Among 10 crystals of space group P4/mmm, the search looks for one with a maximum zone-centre phonon frequency without LO shift of 269.31 cm⁻¹ (within 10.00 cm⁻¹). Each candidate is calculated separately with PBE in Quantum ESPRESSO.

The following table collects the volume per atom of the candidates, as found in earlier calculations.

| candidate | volume per atom (Å³) |
|---|---|
| BaCa2PbSe | 38.32 |
| YPbPS | 24.63 |
| TaNbCN | 11.00 |
| Na5ICl4 | 26.53 |
| ScAlN2 | 10.18 |
| NaLiCl2 | 20.44 |
| Al2PtRh | 14.14 |
| CsTlI2 | 44.67 |
| BaCa2PbS | 35.30 |
| NiCu | 11.30 |

Among crystals of space group P4/mmm, earlier results suggest that the maximum zone-centre phonon frequency without LO shift mostly falls as the volume per atom rises. The search uses this to choose the next candidate.

ScAlN2 is calculated first, with a result of 615.03 cm⁻¹. That is above the target. The next candidate therefore has a larger volume per atom: BaCa2PbS, at 35.30 Å³, which gives 302.06 cm⁻¹. Drawing a straight line through the last two points gives a volume per atom of roughly 37.93 Å³ for the target, and the nearest remaining candidate, BaCa2PbSe (38.32 Å³), yields 270.76 cm⁻¹. With this result the search is complete. It took three runs in total.